**Search over pressure for a target change in volume per atom in TaNb3AsP3 (Cm)**

This search looks for the pressure at which TaNb3AsP3 (Cm) has a change in volume per atom of -2.50 %, within 0.30 %. Each run uses PBEsol in VASP. Runs are available only at 5, 10, 15 and 20 GPa.

The first setting is 20 GPa. It gives -8.14 %. The starting setting was the most extreme one available. Its value fell short of the target. Settings on the far side do not exist, so the search moved the other way. With 15 GPa, the value is -6.40 %. The last two runs, joined by a straight line, point to about 3.8 GPa. The next run is at 5 GPa, the nearest setting. It gives -2.37 %. The search finished after three runs. The last result is within the tolerance.